Which of the crystals that contain sulfur has the wanted effective hole mass

The question is which of 10 crystals that contain sulfur has an effective hole mass of 0.188 mₑ, within 0.030 mₑ. We calculate the effective hole mass one candidate at a time, with SCAN in GPAW.

For each candidate the band gap is known from earlier calculations, and the values are as follows.

| candidate | structure | band gap (eV) |
|---|---|---|
| NaGaS2 | I-42d | 3.2 |
| Zn2Be2SeS3 | P3m1 | 2.7 |
| Hf2Si2SO7 | Cm | 3.8 |
| K3SF | Pm-3m | 3.1 |
| Be4SeS3 | P-43m | 3.1 |
| Zn4Te2SeS | P-42m | 1.4 |
| LiGaS2 | R-3m | 1.6 |
| Zn4SeS3 | P-43m | 2.4 |
| MgSn2SeS2 | I4/mmm | 0.7 |
| Sc2BeP2S | P-6m2 | 0.8 |

We are guided by earlier results for crystals that contain sulfur, in which those with a larger band gap mostly show a larger effective hole mass.

The first candidate is K3SF, and its effective hole mass comes out as 1.087 mₑ. The result exceeds the target. Next comes MgSn2SeS2, with a smaller band gap of 0.7 eV, and it gives 0.199 mₑ. MgSn2SeS2 meets the target with 0.199 mₑ, after two runs.